This section searches 11 crystals that contain calcium for a minimum direct gap of 1.5 eV ± 0.1 eV. Calculations use rSCAN in VASP 6.6.1, one candidate at a time.

The following table lists the known mean atomic mass of each candidate.

```
candidate	mean atomic mass (u)
Ca2ScNbO6 (P4/mmm)	31
CaSnO3 (R-3)	41
BaCaMg4Bi4 (P2/m)	111
CaO (rock salt)	28
BaCaMg4As4 (P2/m)	57
Ba4CaO5 (I4/m)	67
CaSnO3 (cubic perovskite)	41
CaTi2PbO6 (P4/mmm)	44
CaSnB2O6 (R-3)	28
Ca2TaAlO6 (P4/mmm)	38
CaSnS2 (R-3m)	56
```

Among crystals that contain calcium, a higher mean atomic mass has mostly gone with a smaller minimum direct gap in earlier results, and the search uses this.

Ca2TaAlO6 is calculated first. Result: 2.7 eV. This is too high, so a crystal with a higher mean atomic mass is next: BaCaMg4As4, with 57 u. It gives 1.5 eV. The result matches 1.5 eV, so this crystal is the one sought. The search ends after two runs.